For TiTaSiGe (Pmmm), which biaxial strain in the (001) plane gives a strain normal to the plane of −1.131 % within 0.200 %? Calculations with PET-OMat-S in UPET decide. Restriction: the setting is limited to -2, -1, +1 and +2 %.

Starting at −1 %: 1.062 %. It is known that a crystal that is stretched in a plane usually gets thinner across it. With the value too high, the search moves to +1 %, which gives −1.090 %. The result lies within the tolerance around the target −1.131 %. The search stops after two runs.